Among 10 crystals of space group R3m, a crystal with a maximum zone-centre phonon frequency without LO shift of 333.8 cm⁻¹ is sought, with a tolerance of 20.0 cm⁻¹. Each candidate is calculated in turn, using PET-OMat-S in UPET. For each candidate, the mean nearest-neighbour distance is available from earlier calculations. The table that follows gives these values.

| candidate | mean nearest-neighbour distance (Å) |
|---|---|
| ZnAlSbTe | 2.67 |
| ZrNbMoC2 | 2.20 |
| CaZnIN | 2.53 |
| AlB4P4N | 1.89 |
| ZnBe3SeS3 | 2.17 |
| PtGeTeS | 2.66 |
| Si5Sn3 | 2.52 |
| AlInCdO4 | 2.02 |
| Mn2NiAuSb2 | 2.59 |
| Zn5SeS4 | 2.37 |

Earlier results for crystals of space group R3m show that those with a larger mean nearest-neighbour distance mostly have a lower maximum zone-centre phonon frequency without LO shift. This guides the choice of candidates. The search starts with ZrNbMoC2, which gives 607.3 cm⁻¹. The result is above the target. The next candidate, CaZnIN, has a larger mean nearest-neighbour distance of 2.53 Å and gives 335.5 cm⁻¹. This value is within the tolerance. The search thus ends after two runs with this crystal.